Tuning the effective hole mass of SnO (Pmn2_1) by biaxial strain in the (010) plane

Target: an effective hole mass of 0.82 mₑ for SnO (Pmn2_1), within 0.01 mₑ. Variable: biaxial strain in the (010) plane. Method: LAK in VASP 6.6.1. The crystal structures were relaxed beforehand with a different method, r2SCAN+rVV10. Runs can be made only at -3, -2, -1 and 0 %. Settings in between cannot be run.

At 0 %, the first run gives 0.73 mₑ. A value that is too low at an end setting leaves one direction open. The search takes that direction. -2 % gives 0.90 mₑ. Draw a straight line through the last two results. It meets the target at roughly -1.1 %. Next run: -1 %, giving 0.83 mₑ. This lies within the tolerance. The search ends.